At which pressure does the mean nearest-neighbour distance of Ca2Ni6P5 (I4/mmm) reach 2.331 Å, within 0.002 Å? Calculations with PET-OMAD-S in UPET 0.3.1 can answer this. Runs were possible at a fixed set of settings only. These were 0, 2, 4 and 6 GPa.

We start at 0 GPa. The result is 2.352 Å. The current value is too high. Here the physics helps, since pressure usually brings the atoms closer together. The next setting is therefore 4 GPa. It gives 2.334 Å.

This is closer, but not there yet. We push on to 6 GPa and get 2.325 Å. So the search stops here. The results for 4 GPa and 6 GPa, which are neighbours, enclose 2.331 Å. Still, neither is within the tolerance. The closer result belongs to 4 GPa: 2.334 Å. A straight line between the two would meet the target at about 4.7 GPa.